Searching crystals that contain bromine for a target maximum atomic spin moment

Which of 11 crystals that contain bromine has a maximum atomic spin moment of 3.12 μB, to within 0.06 μB? Calculations with PBE+D3(BJ) in GPAW 26.7.0, one candidate at a time, answer this. The table below lists the density of states near the Fermi level for each candidate, taken from earlier calculations.

| candidate | DOS within 0.2 eV of the Fermi level (states/eV per atom) |
|---|---|
| VPBr (P6_3mc) | 0.84 |
| TiBr3 (R-3) | 0.72 |
| TiBr3 (P-1) | 0.48 |
| OsI2Br2 (Cmmm) | 0.90 |
| VBrClO (Imm2) | 0.36 |
| VBrO (Pmmn) | 0.78 |
| ZrTiBr3Cl3 (P31m) | 0.53 |
| VPBr (P3m1) | 0.71 |
| VSbAs2Br2 (P-6m2) | 0.43 |
| Sr2FeBr2O2 (I4/mmm) | 0.26 |
| NbVAs2Br2 (Cm) | 0.73 |

For crystals that contain bromine, previous results suggest that the maximum atomic spin moment is usually smaller when the density of states near the Fermi level is higher. This steers the search. The search begins with VBrO, giving 1.83 μB. The value falls short of the target, which points to a lower density of states near the Fermi level. The next candidate is VSbAs2Br2, with 0.43 states/eV per atom, giving 0.78 μB. Contrary to the rule of thumb, VSbAs2Br2 takes us further from the target. The density of states near the Fermi level evidently does not decide everything, and we carry on. Since the value is too low, a crystal with a lower density of states near the Fermi level comes next. That is Sr2FeBr2O2, at 0.26 states/eV per atom, and it yields 3.09 μB. The calculation for Sr2FeBr2O2 gives 3.09 μB, which meets the target, so the search ends here after three runs.